## Crystals of three elements screened for a wanted mean nearest-neighbour distance

We searched 11 crystals of three elements for one with a mean nearest-neighbour distance of 2.6876 Å, within 0.0300 Å. Each candidate was calculated in turn with r2SCAN in VASP 6.6.1.

The table gives the mean atomic mass, known beforehand for all candidates.

| candidate | mean atomic mass (u) |
|---|---|
| PdPt3Te8 (R-3) | 142.7 |
| WMoS6 (P4/mmm) | 59.0 |
| Ti3SiO8 (Immm) | 25.0 |
| TiAlPt (P6_3/mmc) | 90.0 |
| ZrTaN2 (P-3m1) | 75.0 |
| K2P4S7 (C2/c) | 32.8 |
| HfTaC2 (Cm) | 95.9 |
| NbPtRu2 (Heusler) | 122.5 |
| CaCdPt2 (Heusler) | 135.7 |
| Lu3InO6 (Pm) | 73.6 |
| ReMoO6 (P4/mmm) | 47.3 |

The choice of candidates followed a trend from earlier results for crystals of three elements. In these, the mean atomic mass and the mean nearest-neighbour distance mostly rise together.

The first candidate is HfTaC2. Its mean nearest-neighbour distance is 2.2564 Å. To raise the result, we chose PdPt3Te8, whose mean atomic mass is higher (142.7 u). This gives 2.7332 Å. A straight line through the last two results points to a mean atomic mass near 138.2 u. The nearest candidate left is CaCdPt2 (135.7 u), and it gives 2.9043 Å. CaCdPt2 does not follow the rule of thumb, since its result lies further from the target. The mean atomic mass is not the only factor. To lower the result, we chose NbPtRu2, whose mean atomic mass is lower (122.5 u). This gives 2.7010 Å. Its value matches 2.6876 Å within the tolerance, so this crystal is the one we looked for.